At which share of Sc replaced by Al does the lattice parameter c of YSc4N5 (I4/m) come to 4.4813 Å, within 0.0200 Å? We answer this with PBEsol calculations in VASP. Calculations are available only at 0, 25, 50, 75 and 100 %.

We begin at 50 %, which gives 4.5172 Å. Since the result exceeds the target and the direction of change is not yet known, a second run follows at 25 %, yielding 4.5328 Å. We reverse direction to 75 %, since the previous step led away from the target. This gives 4.4407 Å. The target of 4.4813 Å lies between the results for 50 % and 75 %, which are neighbouring settings, but neither is within the tolerance. The closer one is 50 %, with 4.5172 Å. Linear interpolation between the two reaches the target at about 62 %.